Search over pressure for a target band gap in GaInSb2 (P3m1)

At which pressure does the band gap of GaInSb2 (P3m1) come to 0.26 eV, within 0.02 eV? We answer this with calculations using HSE03 in VASP. The structures come from a prior relaxation with PBEsol. The setup permits runs at 0, 3, 4.5 and 6 GPa. No intermediate or further settings enter the calculation.

We begin with a run at 0 GPa. It gives 0.00 eV. With the first setting at the edge of the range and its value too low, the search has only one direction to go. It proceeds to 4.5 GPa, which gives 0.29 eV.

Since the results at 0 GPa and 4.5 GPa bracket the target, we choose 3 GPa, which lies in between, and obtain 0.20 eV. The target of 0.26 eV lies between the results for the neighbouring settings 3 GPa and 4.5 GPa, but neither result falls within the tolerance. The closest is 4.5 GPa with 0.29 eV. A straight line between the two results reaches the target at about 4.0 GPa.